Finding the share of As replaced by P that gives GaAlAs2 (Pmc2_1) the wanted mean nearest-neighbour distance

Here the target is a mean nearest-neighbour distance of 2.410 Å for GaAlAs2 (Pmc2_1), within 0.002 Å, and the quantity we vary is the share of As replaced by P. Calculations are done with GFN1-xTB in tblite 0.8.0. Keep in mind that calculations are available only at 0, 25, 50 and 75 %, so the answer has to be one of these settings.

At 0 %, the first calculation yields 2.435 Å. Result of the first run, at an extreme setting: too high. Settings on one side are therefore excluded, and 50 % is run next. It gives 2.404 Å. We now know the target lies between 0 % and 50 %. Trying 25 % in that interval, we find 2.410 Å. That is close enough to the target of 2.410 Å, and the search ends after three runs.